Take 11 sheets that contain chlorine. We're looking for an electron affinity of 2.55 eV, to within 0.10 eV. We compute one candidate at a time, with rVV10 in the unnamed plane-wave code. First, the band gap of each candidate. These come from earlier calculations.

```json
[
  {"candidate": "MnNiBr2Cl2", "form": "2 layers", "band gap (eV)": 0.220},
  {"candidate": "CaCl2O4", "form": "2 layers", "band gap (eV)": 2.424},
  {"candidate": "MnZnCl4", "form": "2 layers", "band gap (eV)": 1.667},
  {"candidate": "CoCl2", "form": "4 layers", "band gap (eV)": 0.508},
  {"candidate": "TiGaCl6", "form": "single layer", "band gap (eV)": 0.307},
  {"candidate": "MnCl3", "form": "single layer", "band gap (eV)": 0.601},
  {"candidate": "MgCl2", "form": "2 layers", "band gap (eV)": 5.565},
  {"candidate": "CrClO", "form": "2 layers", "band gap (eV)": 0.784},
  {"candidate": "CrCl3", "form": "2 layers", "band gap (eV)": 1.790},
  {"candidate": "FeCl3", "form": "2 layers", "band gap (eV)": 0.364},
  {"candidate": "CdNiCl4", "form": "single layer", "band gap (eV)": 1.440}
]
```

We look at earlier results for sheets that contain chlorine. Those with a larger band gap mostly show a smaller electron affinity. So we choose with that in mind.

We start with CrClO. Its electron affinity comes out at 5.09 eV. The value is too high, so we move to a larger band gap. We take CaCl2O4 (2.424 eV) and get 2.50 eV. 2.50 eV for CaCl2O4. That's close enough to 2.55 eV, and we stop after two runs.